**Which biaxial strain in the (001) plane brings W3MoO12 (P4mm) to the desired volume per atom**

I looked for the biaxial strain in the (001) plane at which W3MoO12 (P4mm) has a volume per atom of 14.47 Å³, allowing 0.03 Å³ either way, using PET-OMat-S in UPET. Only the settings -1.6, -0.8, 0, +0.8 and +1.6 % can be run, and no values in between.

At +1.6 %, the first calculation gave 14.64 Å³. It is known that stretching a crystal usually gives it more volume. As the value was too high, the next run used 0 %, and the result was 14.32 Å³. A linear estimate from the last two runs places the target at about +0.75 %. I ran the nearest available setting, +0.8 %, and obtained 14.46 Å³. With this result the target is met within the tolerance, after three runs.